Among 15 crystals that contain gold, which one reaches a maximum zone-centre phonon frequency without LO shift of 169 cm⁻¹, within 6 cm⁻¹? Candidates are calculated one by one with PET-OMAD-S in UPET 0.3.1. Earlier calculations give the mean nearest-neighbour distance of every candidate, listed below.

| candidate | structure | mean nearest-neighbour distance (Å) |
|---|---|---|
| LiAuB2C2 | Imm2 | 1.817 |
| InAuSn | Amm2 | 2.841 |
| CuAuSn2 | R3 | 2.636 |
| Au5Sn | R32 | 2.889 |
| AuGe2SbTe5 | P3m1 | 2.909 |
| In3Ag12Au | Pmmm | 2.887 |
| CuAu2Sn3 | Cmc2_1 | 2.706 |
| Ag2Au | CdI2 type | 2.853 |
| LaAuSb2 | P4/nmm | 3.034 |
| In4Cu3Au | P2/m | 2.592 |
| AuPd2 | CdI2 type | 2.761 |
| TiAlAu | half-Heusler | 2.618 |
| AuBiS2 | P3m1 | 2.567 |
| InAg2Au | P-3m1 | 2.875 |
| K2AuSb | Cmcm | 3.087 |

The choice is guided by a trend seen in earlier results for crystals that contain gold: a larger mean nearest-neighbour distance mostly goes with a lower maximum zone-centre phonon frequency without LO shift.

First up is LaAuSb2, which gives 149 cm⁻¹. The value falls short, so the choice falls on AuGe2SbTe5, which has a smaller mean nearest-neighbour distance of 2.909 Å. It gives 168 cm⁻¹. This crystal matches 169 cm⁻¹ within tolerance, which ends the search.